For AlGaAu2S4 (I-4), the pressure is to be found at which the minimum direct gap equals 1.398 eV within 0.010 eV. To this end, a series of calculations is performed in GPAW with HSE06@PBE. The calculations were performed on crystal structures that had first been relaxed with PBE. Runs were possible at 0, 1.5, 3, 4.5 and 6 GPa only, and the discussion below is confined to these settings.

As a starting point, the calculation at 3 GPa gives 1.337 eV. The value lies below the target. To establish the direction of the dependence, the calculation is repeated at 6 GPa, where the result is 1.468 eV. A straight line through the last two results reaches the target at about 4.4 GPa. The nearest available setting is 4.5 GPa, which gives 1.404 eV. The result agrees with the target of 1.398 eV to within the tolerance, so no further runs are required.

The table that follows records each run in turn, from the first to the last.

```
pressure (GPa),minimum direct gap (eV)
3,1.337
6,1.468
4.5,1.404
```